Finding the biaxial strain in the (001) plane that gives Ba2LaTaO6 (C2/m) a chosen volume per atom

This section determines the biaxial strain in the (001) plane that brings the volume per atom of Ba2LaTaO6 (C2/m) to 15.833 Å³ within 0.030 Å³. The calculations use PET-MAD-S 1.6 in UPET. We can run the calculation only at -2, -1, 0, +1 and +2 %.

The first run, at 0 %, gives 16.157 Å³.

The value so far is too high. Since stretching a crystal usually gives it more volume, the next run moves to −2 %, which gives 15.849 Å³.

The result is close enough to the target of 15.833 Å³, so no further run is needed.